How strain along [0001] under uniaxial stress controls the band gap of BaTiO3 (R3m)

Goal of this search: a band gap of 2.404 eV for BaTiO3 (R3m), with a tolerance of 0.020 eV. The setting varied is strain along [0001] under uniaxial stress. Calculations use PW91 in VASP. The choice of settings is fixed. Calculations can be done at -4.5, -3, -1.5 and 0 %, and at no other values.

We start at 0 %. The result is 2.520 eV. At the end of the range, the first run gave a value that is too high. That leaves settings on one side only. Next is −1.5 %, which gives 2.414 eV. Close enough. The target of 2.404 eV is reached, and the search ends after two runs.